**Screening crystals of space group P3m1 by elastic constant C12**

Target: elastic constant C12 of 208.28 GPa ± 4.00 GPa among 11 crystals of space group P3m1. Candidates are calculated one by one with PBE in VASP. Each candidate's volume per atom is already known from earlier calculations, as listed below.

```json
[
  {"candidate": "Mg6TeSe5", "volume per atom (Å³)": 28.06},
  {"candidate": "Zn4Te2SeS", "volume per atom (Å³)": 25.65},
  {"candidate": "Sc2AlInN4", "volume per atom (Å³)": 13.94},
  {"candidate": "ZnHgS2", "volume per atom (Å³)": 23.44},
  {"candidate": "MgZnSeS", "volume per atom (Å³)": 23.38},
  {"candidate": "SiC2", "volume per atom (Å³)": 9.00},
  {"candidate": "CdHg2Te3", "volume per atom (Å³)": 36.70},
  {"candidate": "BaZn2TeC", "volume per atom (Å³)": 22.78},
  {"candidate": "AlInB2N4", "volume per atom (Å³)": 9.44},
  {"candidate": "Al3AsPN", "volume per atom (Å³)": 17.99},
  {"candidate": "SiSnC2", "volume per atom (Å³)": 13.39}
]
```

For crystals of space group P3m1, earlier results link volume per atom and elastic constant C12: where the volume per atom is larger, the elastic constant C12 is mostly lower. This sets the order of the search. ZnHgS2 is calculated first and gives 42.79 GPa. Too low, so a crystal with a smaller volume per atom is next: AlInB2N4 (volume per atom 9.44 Å³). It gives 205.84 GPa. This crystal matches the target within the tolerance, which ends the search after two runs.